This search looks for the share of Mg replaced by Al at which the volume per atom of Mg (hcp) equals 19.7 Å³, with a tolerance of 0.3 Å³. The calculations are done with PBEsol in Quantum ESPRESSO. The accessible settings are limited to 0, 37.5, 62.5, 87.5 and 100 %.

A first calculation at 100 % yields 16.3 Å³. A value too low at the extreme setting leaves settings on one side only. Of these, 87.5 % comes next. Its result is 16.9 Å³. The last two runs, joined by a straight line, meet the target near 29 %. Of the available settings, 37.5 % is closest. It gives 19.7 Å³. With the target at 19.7 Å³, the result falls within the tolerance. The search therefore stops.